The task is to find a crystal with a band gap of 1.06 eV, within 0.10 eV, among 10 crystals that contain scandium. The band gap of each candidate is computed separately with PW91 in SIESTA 5.4.2. From earlier calculations, the candidates have the following mean nearest-neighbour distance:

\begin{tabular}{lrr}
\hline
candidate & structure & mean nearest-neighbour distance (Å) \\
\hline
ScGa2B3P6 & P3m1 & 2.15 \\
KScHfSnO6 & Pm & 2.09 \\
ScPtBi & half-Heusler & 2.83 \\
ScIn3 & Cu3Au type & 3.21 \\
Sc2Si2O7 & C2/m & 1.73 \\
ScGa2B3N6 & P3m1 & 1.71 \\
ScGaN2 & R-3m & 2.19 \\
Sc3InB & Pm-3m & 2.53 \\
ScAlN2 & P3m1 & 1.96 \\
ScGa2B3As6 & P3m1 & 2.26 \\
\hline
\end{tabular}

Earlier results for crystals that contain scandium show that those with a larger mean nearest-neighbour distance mostly have a smaller band gap. This guides the choice of the next candidate.

The first run concerns Sc3InB and gives 0.00 eV. The result falls short of the target. We therefore choose ScGaN2, whose mean nearest-neighbour distance is smaller (2.19 Å), and obtain 1.49 eV. A straight line through the last two results puts the target at a mean nearest-neighbour distance of about 2.29 Å. Of the remaining candidates, ScGa2B3As6 comes nearest (2.26 Å). It gives 0.00 eV. The search for a crystal with 1.06 eV ends without a match. The rule and the results so far place the required mean nearest-neighbour distance between 2.19 Å and 2.26 Å. No untried candidate has mean nearest-neighbour distance in this range. The closest of the computed values was that of ScGaN2, namely 1.49 eV.